For Ca2TiSiO6 (P4/mmm), the minimum direct gap should reach 2.311 eV, give or take 0.005 eV. The setting varied is the strain along [001] under uniaxial stress, and each run uses PBE in VASP. Runs are available only at the following settings: -2.25, -1.5, -0.75 and 0 %.

The first run, at 0 %, gives 2.282 eV. A first run at the edge of the range gave too low a value. There is nothing further out to try, so the search moves inward to -0.75 %, which yields 2.312 eV. That falls within the tolerance, which completes the search in two runs.